Calculations with B3PW91 (PySCF 2.15.1) were run on one candidate after the other to find which of 12 crystals of two elements has a band gap of 2.731 eV, with a tolerance of 0.100 eV. Prior to computing the properties, each structure was relaxed with rev-vdW-DF2. The mean atomic mass is already known for every candidate and is listed below.

```
candidate         mean atomic mass (u)
SnS (Pnma)                          75
WTe2 (P6_3/mmc)                    146
BN (P6_3/mmc)                       12
GeSe (Pnma)                         76
GaN (P-6m2)                         42
AlN (P-6m2)                         20
BAs (P6_3/mmc)                      43
WS2 (P6_3/mmc)                      83
BN (P-6m2)                          12
MoTe2 (P6_3/mmc)                   117
WSe2 (P6_3/mmc)                    114
SnSe (Pnma)                         99
```

For crystals of two elements, earlier results indicate that the band gap is mostly smaller where the mean atomic mass is higher. This relation was used to choose candidates. The search opens with AlN, whose band gap comes out at 3.274 eV. Too high. A crystal with a higher mean atomic mass is chosen, BAs (43 u), and gives 0.000 eV. Below target. Next is GaN, chosen for its lower mean atomic mass (42 u), with the result 2.796 eV. This matches 2.731 eV within the tolerance, and the search ends with this crystal.